At which strain along [0001] under uniaxial stress does the minimum direct gap of ZnSnO3 (R3c) reach 1.237 eV, within 0.006 eV? This is answered by calculations with PBEsol in the unnamed plane-wave code. Calculations are available only at the following settings: 0, +0.75, +1.5 and +2.25 %.

We begin at 0 %, which yields 1.248 eV. The value obtained at the extreme setting used first is too high. This leaves only the settings on one side to be examined, beginning with +1.5 %, for which the calculation gives 1.184 eV.

Between 0 % and +1.5 % the value crosses the target. Trying +0.75 %, a setting in that interval, gives 1.217 eV. The target of 1.237 eV is bracketed by the neighbouring settings 0 % and +0.75 %, but it is reached by neither of them within the tolerance. The smaller deviation belongs to 0 %, with 1.248 eV. Drawing a straight line between the two results, the target would lie at about +0.27 %.

Each run mentioned above appears once in the table below, in the order of execution.

```
strain (%)  minimum direct gap (eV)
0                             1.248
1.5                           1.184
0.75                          1.217
```